Search for the strain along [1-100] under uniaxial stress that brings the volume per atom of Li7TaO6 (R3) to 9.456 Å³, within 0.007 Å³, using PET-OMat-S calculations in UPET. The available settings are -1.5, -0.75, 0, +0.75 and +1.5 %. No runs are possible between or beyond them.

First run at +1.5 %: 9.491 Å³.

The result is too high, and stretching a crystal usually gives it more volume. Moved to +0.75 % accordingly, which gives 9.459 Å³.

That meets the target of 9.456 Å³ within tolerance. No further runs needed.